Al4AsP3 (Pm): finding the biaxial strain in the (100) plane that gives the wanted density

The question is at what biaxial strain in the (100) plane the density of Al4AsP3 (Pm) reaches 2.805 g/cm³, to within 0.005 g/cm³. It is answered by calculations with PET-OMAD-S+D3(BJ) in UPET 0.3.1. Worth bearing in mind that runs are limited to -1.5, -0.75, 0, +0.75 and +1.5 %.

The first run, at 0 %, gives 2.793 g/cm³.

−1.5 % was chosen next because stretching a crystal usually lowers its density and the last value was too low. It comes out at 2.845 g/cm³.

Between −1.5 % and 0 % the value passes the target, so −0.75 % is tried next. Result: 2.819 g/cm³.

No setting hits the target. −0.75 % and 0 % are neighbours and 2.805 g/cm³ lies between their results, but neither is within the tolerance. Closest is 0 % at 2.793 g/cm³. A straight line between the two reaches 2.805 g/cm³ at about −0.35 %.

The runs above are tabulated here in the sequence they were done.

| strain (%) | density (g/cm³) |
|---|---|
| 0 | 2.793 |
| −1.5 | 2.845 |
| −0.75 | 2.819 |